This experiment determines, with PET-MAD-S 1.6 in UPET 0.3.1, the biaxial strain in the (001) plane at which Ta (bcc) has a strain normal to the plane within 0.20 % of 1.55 %. No setting other than -1.5, -0.75, +0.75 and +1.5 % can be used in the runs.

At +1.5 % the first result is -2.08 %.

At this stage the result is too low, and a crystal that is stretched in a plane usually gets thinner across it. Setting +0.75 % is therefore run next. It gives -1.05 %.

The step went in the right direction but not far enough, so the next run is at -0.75 %, further on. It gives 1.14 %.

Right direction, insufficient step. Next run at -1.5 %: 2.24 %.

The target of 1.55 % falls between the results for -1.5 % and -0.75 %, which are neighbouring settings, and no available setting lies between them. Both results miss the tolerance. The better of the two is -0.75 %, with 1.14 %, and a straight-line estimate puts the target at about -1.03 %.